The question: which of 16 crystals of space group Pm has a minimum direct gap of 0.7 eV, within 0.1 eV? The minimum direct gap is calculated with WC in GPAW, one candidate at a time. Structure relaxation was done separately, with PBEsol.

For each candidate, the mean atomic mass is already known:

| candidate | mean atomic mass (u) |
|---|---|
| ZrTiSi2O8 | 27 |
| TaVO5 | 45 |
| Al2GaAsN4 | 32 |
| BaTi2PbO6 | 54 |
| ScAl2GaN4 | 28 |
| NaLiLa2Sn4O12 | 49 |
| WSnO5 | 55 |
| Si3Ge3N8 | 30 |
| Zn3CdSeS3 | 60 |
| ZrSi2SnO8 | 33 |
| Al2GaInN4 | 37 |
| Hg2Pb2Te3Se | 160 |
| MgZnSn2O4 | 49 |
| Al2In2AsP3 | 56 |
| Si2Ge3SnN8 | 36 |
| Al6Sb5As | 70 |

We know something from earlier results. In crystals of space group Pm, the minimum direct gap is mostly smaller when the mean atomic mass is higher. The search uses this. We start with Al2In2AsP3. The result is 1.0 eV. Above the target, so we move to a higher mean atomic mass. Zn3CdSeS3 (60 u) yields 1.5 eV. Zn3CdSeS3 did not behave as the rule of thumb predicts. Its result is further from the target. The mean atomic mass is only part of the picture. We are above the target. We pick a crystal with a higher mean atomic mass. That is Al6Sb5As, with 70 u, and it gives 0.7 eV. That crystal meets the target of 0.7 eV. The search ends after three runs.